This search looks among 14 crystals that contain manganese for one whose Debye temperature equals 386 K, within 10 K. Candidates are calculated one after the other with PET-OMat-S in UPET 0.3.1.

Before the search begins, the mean nearest-neighbour distance of each candidate is taken from earlier calculations and listed in the table that follows.

```
candidate            mean nearest-neighbour distance (Å)
Mn3CuAg2 (P3m1)                                    2.653
TaMnO4 (C2/m)                                      1.905
Sr2MnS4 (I4/mmm)                                   2.526
MnCuPt (P3m1)                                      2.611
Mn2Fe3Co (P3m1)                                    2.407
MnFe4Pd3Pt2 (Pm)                                   2.666
MnRu3Ge4 (R3)                                      2.463
MnCuSe2 (P3m1)                                     2.413
MnFe2PdPt2 (P4/mmm)                                2.691
MnRhS4 (P2_1/c)                                    2.263
TaMnFe (Amm2)                                      2.469
MnGaPtOs (F-43m)                                   2.652
MnFe3Ni2Pd2 (P4mm)                                 2.572
MnF2 (P4_2/mnm)                                    2.148
```

For crystals that contain manganese, earlier results indicate that the Debye temperature is mostly lower where the mean nearest-neighbour distance is larger. The search uses this to decide which candidate to try.

The first candidate is MnCuSe2, with a calculated Debye temperature of 142 K. Since the value is too low, a candidate with a smaller mean nearest-neighbour distance is chosen next. This is TaMnO4, whose mean nearest-neighbour distance is 1.905 Å, and its result is 427 K. The last result exceeds the target, so MnF2 is calculated next, with a larger mean nearest-neighbour distance of 2.148 Å. It gives 388 K. With this result inside the tolerance, the crystal is identified, and the workflow stops after three runs.